Searching films with (110) faces that contain arsenic for a target ionisation energy

Among 12 films with (110) faces that contain arsenic, the aim is to find one whose ionisation energy equals 5.337 eV to within 0.050 eV. Candidates are calculated one after another with HSE06 in VASP 6.6.1. The geometries had been optimized with PBEsol prior to the calculations reported here.

The table below lists the band gap of every candidate, taken from earlier calculations.

```
candidate          crystal structure                     film  band gap (eV)
Al2AsP(110)                        –    8 Å, P at the surface          1.923
CdSnAs2(110)                   I-42d                    4.3 Å          1.677
Be5Sn5Sb6As4(110)                  –  11 Å, As at the surface          0.475
BAs(110)                           –  12 Å, As at the surface          0.875
ZnSnAs2(110)                   I-42d                    8.3 Å          1.020
GaAs(110)                zinc blende                   10.0 Å          1.369
B7As5N2(110)                       –   12 Å, N at the surface          0.586
In3SbAs2(110)                      –  13 Å, Sb at the surface          0.974
Ti2Rh2AsP(110)                     –    8 Å, P at the surface          0.559
In5Sb2As3(110)                     –  11 Å, Sb at the surface          1.025
Na2Mg2SbAs(110)                 Pmma                    6.7 Å          1.176
AlAs(110)                zinc blende                   12.0 Å          1.663
```

Earlier results for films with (110) faces that contain arsenic show that those with a larger band gap mostly have a higher ionisation energy. This guides the choice of candidates.

First, B7As5N2(110) is calculated, giving an ionisation energy of 5.068 eV.

This result is too low, so the next candidate has a larger band gap: In3SbAs2(110), with 0.974 eV. It gives 4.855 eV.

The value for In3SbAs2(110) departs from the expected trend and moves away from the target. This shows that the band gap is not the sole influence. The search continues. To raise the value, the next candidate is GaAs(110), with a larger band gap of 1.369 eV. Its result is 5.325 eV.

This crystal fulfils the condition, which concludes the search.